The biaxial strain in the (10-10) plane at which the density of LaYO3 (P3m1) equals 5.955 g/cm³ within 0.010 g/cm³ is sought. Calculations are carried out with r2SCAN in VASP 6.6.1. No setting other than 0, +1.5, +3 and +4.5 % can be used in a run.

The search is started at 0 %, where 6.111 g/cm³ is found. The value obtained so far is too high. Since stretching a crystal usually lowers its density, the next run is made with +1.5 %, which gives 6.041 g/cm³. A linear estimate places the target at about +3.3 %. Since +3 % is the nearest setting available, the next run is made there, with a result of 5.959 g/cm³. The search therefore ends, the target of 5.955 g/cm³ having been reached within the tolerance after three runs.